This search looked among 14 crystals that contain germanium for one with a band gap of 5.396 eV, within 0.100 eV. Candidates were calculated one after another using HSE06@PBE in GPAW. The structures used here had first been relaxed with LDA. Each candidate's mean atomic mass was known beforehand, as listed here.

```
candidate,structure,mean atomic mass (u)
SiGeO4,Cmmm,27.5
ZrSiGe2O8,Imm2,32.7
Hf3GeSn4N8,Pm,74.7
YNbSiGeS8,I-4m2,44.9
Na4SiGeO6,Cm,24.1
Zr2GeO6,Immm,39.0
SiGeSnN4,P2_1/m,39.4
SiGe,R-3m,50.4
GeO2,P4_2/mnm,34.9
Si3Ge3N8,C2,29.6
GeF2,fluorite,36.9
HfGeSn2N4,Cm,68.1
Si3GeO8,C2/m,23.7
Zr2GeSnO8,Immm,41.8
```

Among crystals that contain germanium, a higher mean atomic mass mostly went with a smaller band gap in earlier results, and the search made use of this.

The search began with HfGeSn2N4, whose band gap came out as 1.669 eV.

To raise the value, a lower mean atomic mass was needed. GeO2, with a mean atomic mass of 34.9 u, came next and gave 3.763 eV.

The result was below the target, and the next candidate was chosen with a lower mean atomic mass. This was Si3GeO8 (23.7 u), which gave 6.221 eV.

From the last two results, a straight line pointed to a mean atomic mass of about 27.5 u. The remaining crystal closest to this was SiGeO4, with 27.5 u. Its result was 5.373 eV.

This crystal satisfied the target within the tolerance, and no further candidates were checked.